Among 12 crystals of the Cu3Au type that contain gallium, the target is a lattice parameter a of 3.47 Å to within 0.05 Å. Calculations use PBE in VASP and treat one candidate at a time.

The mean atomic mass of each candidate, known beforehand, is listed here.

```
candidate  mean atomic mass (u)
GaSi3                        38
BeGa3                        55
GaP3                         41
Ga3S                         60
Ga3Mo                        76
GaH3                         18
GaO3                         29
Ga3Cl                        61
Ta3Ga                       153
Ga3Se                        72
Ga3P                         60
Ga3O                         56
```

For crystals of the Cu3Au type that contain gallium, earlier results indicate that the lattice parameter a is mostly larger where the mean atomic mass is higher. The choice of candidates follows this trend. The search begins with Ga3P, which gives 4.19 Å. Since the value is above the target, the next candidate has a lower mean atomic mass: GaO3 at 29 u, giving 3.29 Å. The last two results, on a straight line, place the target near a mean atomic mass of 35 u. We take GaSi3, the closest of the rest at 38 u, and obtain 3.97 Å. After three runs, the search ends without a match. The results and the guiding rule place the required mean atomic mass between 29 u and 38 u, but no untried candidate falls in that interval. The nearest value came from GaO3, with 3.29 Å.